**Finding the strain along [001] under uniaxial stress at which LaAlO3 (I4/mcm) reaches a target mean nearest-neighbour distance**

To locate the strain along [001] under uniaxial stress at which LaAlO3 (I4/mcm) attains a mean nearest-neighbour distance of 2.046 Å within 0.001 Å, we performed PBE calculations in VASP 6.6.1 at several settings. The setup permits computations at 0, +1, +2 and +3 %, and no further settings are included in the series.

The first run, at 0 %, gives 2.042 Å. As the current result is too low and stretching a crystal usually moves its atoms apart, the search continues on the side this indicates, with +2 %. That run gives 2.048 Å.

The linear estimate from the last two runs places the target at roughly +1.3 %, so the next run is made at +1 %, the nearest setting available. It gives 2.045 Å. This lies within the tolerance around the target of 2.046 Å, so the search ends here after three runs.